The task is to find, among 11 crystals that contain tin, a crystal with a volume per atom of 12.72 Å³, to within 0.70 Å³, calculating one candidate at a time with revTPSS in VASP. The table below gives the mean atomic mass, which we already have for each candidate.

| candidate | structure | mean atomic mass (u) |
|---|---|---|
| SnSe | rock salt | 98.8 |
| Si3SnO8 | C2/m | 27.6 |
| GeSn | R-3m | 95.7 |
| CaSnO3 | cubic perovskite | 41.4 |
| Si5Ge2Sn | P3m1 | 50.5 |
| Hf3SnO8 | P-43m | 65.2 |
| CdSnAs2 | I-42d | 95.2 |
| ZrSnPb2O6 | R3m | 72.0 |
| GeSn3O8 | C222 | 46.4 |
| Si2Ge3Sn5 | Cm | 86.8 |
| Au5Sn | R32 | 183.9 |

We lean on earlier results for crystals that contain tin here, which show that those with a higher mean atomic mass mostly also have a larger volume per atom.

Our first pick is CdSnAs2. It comes out at 28.46 Å³. The result is too high, so a crystal with a lower mean atomic mass comes next: Si3SnO8, with a mean atomic mass of 27.6 u. It gives 8.91 Å³. A straight line through the last two results puts the target at a mean atomic mass of about 40.8 u. Among the candidates left, CaSnO3 comes nearest with 41.4 u, and it gives 13.35 Å³. So this is the crystal we were looking for.